This section determines the biaxial strain in its plane at which the minimum direct gap of NbBiSe2S2 (single layer) reaches 1.10 eV, within 0.02 eV. The question is answered by calculations with revPBE in GPAW 26.7.0. Results can be obtained at 0, +1.5, +3 and +4.5 %, and at no other settings.

The starting point is 0 %, which gives 0.62 eV. A result below the target at the outermost setting leaves only one direction open for the search. The calculation proceeds to +1.5 %, which gives 0.78 eV.

The last two runs, joined by a straight line, indicate the target at roughly +4.5 %. The closest setting that can be used is +4.5 %, where the result is 1.10 eV. With this result the target of 1.10 eV is met within the tolerance, and the search is complete.